Our task is to find, among 9 point defects in crystals that contain lead, a crystal whose maximum gap near the Fermi level equals 0.37 eV within 0.05 eV. Calculations with LDA in VASP are carried out for one candidate at a time. For each candidate, the distance to the site's neighbours has already been calculated. The table gives these values.

```
candidate,crystal structure,defect,mean distance to neighbours (Å)
SnPbBi2O6,R3,"Zr-doped, cell of 40 atoms",2.121
ZrTi2Pb3O9,Pmm2,"N-doped, cell of 30 atoms",2.068
PbTe,rock salt,6.25% Sb,3.112
ZrTiPb2O6,P4mm,"V-doped, cell of 40 atoms",1.951
PbSe,rock salt,25% I,3.155
Pb4Te2SeS,R3m,6.25% Al,2.787
PbO,P6_3mc,"Bi-doped, cell of 32 atoms",2.209
Cd4PbSe5,Imm2,25% Al,2.418
PbO2,Pa-3,25% Ge,1.921
```

Earlier results for point defects in crystals that contain lead show that those with a larger distance to the site's neighbours mostly have a smaller maximum gap near the Fermi level. This guides the choice of the next candidate. The first calculation, for V-doped ZrTiPb2O6, yields a maximum gap near the Fermi level of 1.09 eV. Since the value is too high, the next candidate should have a larger distance to the site's neighbours. We choose Cd4PbSe5 with 25% Al (2.418 Å), which gives 0.33 eV. This crystal is therefore the one sought, and the search ends here.